The electron affinity is to be 3.993 eV, within 0.030 eV, for one of 13 films that contain gallium. Candidates are calculated singly with PBE+D3, using CP2K. Before these calculations, the structures were relaxed with PBE.

The candidates and their band gaps, as found in earlier calculations, are given in the table.

| candidate | crystal structure | film | band gap (eV) |
|---|---|---|---|
| Ga2In3P5(100) | I-4m2 | 8.2 Å | 1.298 |
| GaInBi2(11-20) | P3m1 | 7.0 Å | 0.358 |
| GaAlAs2(11-20) | R3m | 8.1 Å | 1.139 |
| GaInAs2(11-20) | R3m | 8.4 Å | 0.943 |
| Ga2In2AsP3(11-20) | R3m | 4.1 Å | 1.866 |
| Al5Ga5In5Sb6As9(010) | – | 10 Å, Sb at the surface | 0.276 |
| GaInAsN(11-20) | R3m | 5.6 Å | 0.168 |
| Ga2AsP(11-20) | R3m | 4.0 Å | 1.776 |
| Al5Ga5In5As9P6(010) | – | 10 Å, P at the surface | 0.820 |
| GaAl3N4(11-20) | P3m1 | 4.7 Å | 1.794 |
| GaP(11-20) | wurtzite | 5.8 Å | 1.171 |
| AlGaInN3(11-20) | P3m1 | 8.2 Å | 0.881 |
| GaIn2Sb3(100) | I-4m2 | 4.6 Å | 0.761 |

Among films that contain gallium, a larger band gap has mostly gone with a smaller electron affinity in earlier results, and we use this to choose.

1. We begin with AlGaInN3(11-20), which gives 4.357 eV.
2. Too high. We therefore take GaAl3N4(11-20), whose band gap is larger (1.794 eV), and obtain 3.657 eV.
3. Linearly, the target corresponds to a band gap of about 1.356 eV. Among the remaining crystals, Ga2In3P5(100), with 1.298 eV, is nearest. It gives 3.970 eV.

We have found the crystal matching 3.993 eV, after three runs.